## Finding the biaxial strain in the (0001) plane at which InCuO2 (P6_3/mmc) reaches a target density

To find the biaxial strain in the (0001) plane that gives InCuO2 (P6_3/mmc) a density of 6.017 g/cm³ (within 0.010 g/cm³), I ran a series of PBE calculations in VASP. Runs can be set up at 0, +1.2, +2.4 and +3.6 %, but not at any setting other than these.

I started at 0 %, which gives 6.117 g/cm³.

The value so far is too high. Since stretching a crystal usually lowers its density, the next setting to try is +2.4 %, which gives 5.920 g/cm³.

The linear estimate from the last two runs is about +1.2 %. The nearest setting I can use is +1.2 %, and it gives 6.017 g/cm³.

That is within tolerance of the target, so the search stops here.